## Finding the strain along [0001] under uniaxial stress that gives AlAgO2 (P6_3/mmc) the wanted minimum optical phonon frequency

At which strain along [0001] under uniaxial stress does the minimum optical phonon frequency of AlAgO2 (P6_3/mmc) reach 50.86 cm⁻¹, within 0.90 cm⁻¹? I ran PBEsol calculations in VASP to find out. For this check, the available settings are 0, +1, +2 and +3 %, so the answer has to come from one of those.

The first calculation, at 0 %, gives 48.57 cm⁻¹.

The value from the first run is too low, and that run used the end setting of the range. So the only settings worth trying are on the opposite side. With +1 % the result is 53.29 cm⁻¹. The target of 50.86 cm⁻¹ lies between the results for 0 % and +1 %, which are neighbouring settings, but neither result is within the tolerance. The closest is 0 %, with 48.57 cm⁻¹. A straight line between the two results reaches the target at about +0.5 %.